**Finding a crystal with the right formation energy among crystals of space group C2**

Our question: among 16 crystals of space group C2, which one has a formation energy of −0.727 eV/atom, to within 0.100 eV/atom? Each candidate is calculated separately with PBEsol in Quantum ESPRESSO 7.5. Here is the mean atomic mass of each candidate, known before the search begins.

| candidate | mean atomic mass (u) |
|---|---|
| LaScSi2O7 | 32.00 |
| BiSbTe2Se | 132.98 |
| Al2GaIn2Sb5 | 96.21 |
| InAlN2 | 42.45 |
| AlIn4Sb2As3 | 95.45 |
| Li4TaNb2BiO12 | 39.77 |
| Hf3Si3N8 | 52.27 |
| Ga3In2As2N3 | 63.07 |
| Cd4P6ICl | 66.49 |
| YSc4Al4GaN10 | 29.32 |
| Sc4N3F3 | 27.88 |
| Si2Ge3SnN8 | 36.06 |
| YSc2In3N6 | 50.61 |
| Li7Mn4RhO12 | 23.47 |
| CsLiMn3O6 | 36.42 |
| Li6HS2I | 23.37 |

When we look at earlier results for crystals of space group C2, a higher mean atomic mass tends to go with a higher formation energy. That gives us a sensible way to choose.

The first candidate is Ga3In2As2N3, and its formation energy comes out as −0.184 eV/atom.

The result is above the target. Following the rule of thumb, we move to a lower mean atomic mass and choose InAlN2 (42.45 u), which gives −0.565 eV/atom.

A linear estimate from the last two results suggests a mean atomic mass of about 33.68 u. Among the crystals still left, LaScSi2O7 is nearest, at 32.00 u. Its result is −3.261 eV/atom.

From a linear estimate through the last two points, the target lay near a mean atomic mass of 41.82 u. The nearest candidate left was Li4TaNb2BiO12, with 39.77 u. Its result was −2.247 eV/atom.

The search is now finished, and it has not found the crystal we were after. From the rule behind the search and the values computed so far, the mean atomic mass should fall between 39.77 u and 42.45 u. Checking the remaining candidates shows that none of them is in this range. The nearest result came from InAlN2, at −0.565 eV/atom.